The question is which of 11 crystals that contain calcium has a formation energy of −2.84 eV/atom, to within 0.10 eV/atom. The formation energy is calculated for one candidate at a time with ABINIT at the LDA level. The table below lists the volume per atom of each candidate, taken from calculations carried out previously.

```json
[
  {"candidate": "CaSnO3", "structure": "R3m", "volume per atom (Å³)": 12.89},
  {"candidate": "CaAuBi", "structure": "half-Heusler", "volume per atom (Å³)": 25.80},
  {"candidate": "SrCaSn2O6", "structure": "Imm2", "volume per atom (Å³)": 12.52},
  {"candidate": "CaPd2As2", "structure": "I4/mmm", "volume per atom (Å³)": 17.99},
  {"candidate": "CaMoO4", "structure": "I4_1/a", "volume per atom (Å³)": 12.13},
  {"candidate": "SrCaTe2", "structure": "R-3m", "volume per atom (Å³)": 32.26},
  {"candidate": "SrCaZr2O6", "structure": "Imm2", "volume per atom (Å³)": 12.93},
  {"candidate": "CaZnSi2O6", "structure": "C2/c", "volume per atom (Å³)": 10.60},
  {"candidate": "CaSiF6", "structure": "Fm-3m", "volume per atom (Å³)": 14.48},
  {"candidate": "CaGe2", "structure": "R-3m", "volume per atom (Å³)": 22.55},
  {"candidate": "CaMo2As2", "structure": "I4/mmm", "volume per atom (Å³)": 18.96}
]
```

For crystals that contain calcium, previous results indicate that the formation energy tends to be higher when the volume per atom is larger. This tendency informs which candidate is tried. First in line is CaPd2As2, with a calculated formation energy of −0.78 eV/atom. Being too high, the result points towards a smaller volume per atom. The choice falls on CaMoO4 (12.13 Å³), which gives −2.87 eV/atom. This crystal therefore meets the requirement, and the search is complete.